### Finding the biaxial strain in the (001) plane that gives Hf2CN (P4/mmm) the wanted mean nearest-neighbour distance

I wanted to find the biaxial strain in the (001) plane at which Hf2CN (P4/mmm) had a mean nearest-neighbour distance of 2.2774 Å, to within 0.0030 Å, and ran PET-MAD-S 1.6 calculations in UPET to find it. Only the settings -2.4, -1.6, -0.8 and 0 % were available for runs, so I could not check anything in between.

At -2.4 %, the first result was 2.2388 Å. Since stretching a crystal usually moves its atoms apart and the current value was too low, the next run went to -0.8 %. That run gave 2.2755 Å. The result was within the tolerance, which ended the search after two runs.